For CaF2 (fluorite), we want a volume per atom of 10.5 Å³ (within 0.2 Å³) and ask which share of Ca replaced by Mg gives it. Calculations with PBE in ABINIT were used to find out. The runs were limited to 0, 25, 50, 75 and 100 %, so no other settings were available to us.

At 75 %, the result is 11.3 Å³. Since this is too high and we do not yet know which way the value changes, we also ran 25 %, which gives 13.1 Å³. Following a straight line through the two latest points, the target should be at roughly 97 %. At 100 %, the closest setting available, we get 10.4 Å³. With 10.4 Å³ at 100 %, the target is met. Altogether this took three runs.

The table below lists all the runs described above, in the order in which they were made.

| share replaced (%) | volume per atom (Å³) |
|---|---|
| 75 | 11.3 |
| 25 | 13.1 |
| 100 | 10.4 |